# Tuning the density of AlB5N6 (P3m1) by biaxial strain in the (10-10) plane

At which biaxial strain in the (10-10) plane does the density of AlB5N6 (P3m1) reach 3.522 g/cm³, within 0.010 g/cm³? Calculations with PET-MAD-S 1.6 in UPET answer this. The settings available for runs are -3.6, -2.4, -1.2 and 0 %, and no others.

The first run, at 0 %, gives 3.444 g/cm³.

The value so far is too low. We know that stretching a crystal usually lowers its density. This points to -2.4 % as the next setting. It gives 3.591 g/cm³.

Drawing a straight line through the last two results gives about -1.3 %. The nearest setting we can use is -1.2 %. There the value is 3.516 g/cm³.

This falls within the tolerance of the target value, 3.522 g/cm³. The search ends after three runs.